For NbN (WC type), the strain along [0001] under uniaxial stress is varied until the maximum zone-centre phonon frequency without LO shift comes within 0.70 cm⁻¹ of 552.70 cm⁻¹. All runs use MACE-MPA-0 in MACE 0.3.16. The settings that can be computed are -1, -0.5, 0, +0.5 and +1 %.

The first run, at 0 %, gives 547.16 cm⁻¹. Too low. A single run cannot show the direction, so +1 % is tried next. It gives 538.85 cm⁻¹. By a straight line through the last two results, the target lies at about −0.67 %. −0.5 % is the nearest setting that can be used. It gives 550.16 cm⁻¹. The last two points, joined by a straight line, meet the target at about −0.84 %. The closest setting on offer is −1 %. There the value is 552.40 cm⁻¹. That is within the allowed distance from 552.70 cm⁻¹. The search is complete.